**Which of the crystals that contain copper has the wanted density**

There are 11 crystals that contain copper to choose from. We want one whose density is 6.83 g/cm³, within 0.30 g/cm³, and we calculate one candidate at a time with PBEsol in CP2K.

The mean atomic mass of every candidate is known beforehand and is shown below.

```
candidate,structure,mean atomic mass (u)
LaZr2CuO6,P4/mmm,48.1
NiCu3Pt2,Cm,106.6
TiAlCu2,P4/mmm,50.5
LaCuS2,R-3m,66.6
Al4Cu,I4/mmm,34.3
BaNiCuAs2,I-4m2,81.9
NiCu7Ag2Pt2,Pmmm,92.5
Al3NiCu,P3m1,40.6
CuInS2,Ama2,60.6
AlGaCu2Te2Se2,C2,79.6
BaCu2As2,I4/mmm,82.9
```

In earlier results for crystals that contain copper, crystals with a higher mean atomic mass mostly show a higher density. The choice of candidate follows this trend.

The first candidate is NiCu7Ag2Pt2, which gives 11.83 g/cm³. The value is above the target. We therefore choose CuInS2, which has a lower mean atomic mass of 60.6 u, and obtain 4.80 g/cm³. From the last two points, a straight line gives a mean atomic mass of about 69.8 u for the target. We pick LaCuS2, whose mean atomic mass of 66.6 u is nearest, and obtain 3.79 g/cm³. For LaCuS2 the value went the wrong way, although the rule of thumb said otherwise. The mean atomic mass alone does not decide the outcome, and we continue. We are below the target, so the next crystal should have a higher mean atomic mass. BaCu2As2 fits, with 82.9 u, and gives 6.72 g/cm³. This crystal meets the target of 6.83 g/cm³. The search took four runs.